### Locating a crystal with a set formation energy among crystals that contain magnesium

Calculations with PBEsol in VASP 6.6.1 are made for one candidate at a time to find which of 9 crystals that contain magnesium has a formation energy of -0.9991 eV/atom to within 0.0400 eV/atom. For each candidate, the mean nearest-neighbour distance from earlier calculations is as follows.

| candidate | mean nearest-neighbour distance (Å) |
|---|---|
| SrMg2N2 (P4mm) | 2.1507 |
| Mg4Se3O (R3m) | 2.3417 |
| MgZn4CdSe6 (C2) | 2.4669 |
| MgAg (CsCl type) | 2.8432 |
| MgHg2S3 (P3m1) | 2.4987 |
| Mg12BiAs6P (R-3m) | 2.6597 |
| LiMg2Au (P-3m1) | 2.7762 |
| MgSn2PbTe4 (Imma) | 3.0817 |
| BaSrMgO3 (Imm2) | 2.2223 |

Earlier results for crystals that contain magnesium show that those with a larger mean nearest-neighbour distance mostly have a higher formation energy. This guides the choice of candidates.

MgAg is calculated first and gives -0.2527 eV/atom.

Above target. The next candidate, MgHg2S3, has a smaller mean nearest-neighbour distance of 2.4987 Å and returns -0.5807 eV/atom.

The result is too high. Mg4Se3O, with a smaller mean nearest-neighbour distance (2.3417 Å), follows and gives -1.3837 eV/atom.

Linear estimate from the last two points: mean nearest-neighbour distance about 2.4169 Å. The closest remaining candidate is MgZn4CdSe6, at 2.4669 Å, which yields -0.7308 eV/atom.

Status after four runs: no crystal found. The results and the search rule place the mean nearest-neighbour distance of the wanted crystal between 2.3417 Å and 2.4669 Å, and no remaining candidate has a mean nearest-neighbour distance there. Closest so far: MgZn4CdSe6, with -0.7308 eV/atom.